The question here is which of 13 crystals that contain sulfur reaches a density of 5.012 g/cm³, give or take 0.200 g/cm³. We calculated the density one candidate at a time, using PET-OMat-S+D3(BJ) in UPET 0.3.1. We already have the mean atomic mass for all candidates. It is given in the following table.

```
candidate   structure  mean atomic mass (u)
Zr3SnSe7S        P3m1                 81.44
Sn3Se4S2           R3                 81.79
W2SeS3           P3m1                 90.47
VSnS4            P3m1                 49.65
CaS          P6_3/mmc                 36.07
Ga5InSe4S2         Cm                 70.29
Na2Se2S        Cmc2_1                 47.20
HgS              Pnma                116.33
CdHgSeS           R3m                106.01
ZnIn2S4        P6_3mc                 60.47
Cd2HgS3         I-4m2                 86.93
Zn2CdS3          P3m1                 56.56
In5CuSe4S4       Cmm2                 77.27
```

Previous results for crystals that contain sulfur suggest that the mean atomic mass and the density tend to rise together: a higher mean atomic mass mostly means a higher density. We let this guide our choice. The first candidate is CaS, and its density comes out as 2.186 g/cm³. That falls short of the target. Moving to a higher mean atomic mass, we tried Ga5InSe4S2 at 70.29 u, which gives 4.801 g/cm³. Drawing a straight line through the two latest results, we expect the target near a mean atomic mass of 73.05 u. The closest remaining candidate is In5CuSe4S4 at 77.27 u, which gives 4.973 g/cm³. This crystal fits the target of 5.012 g/cm³, and the search ends after three runs.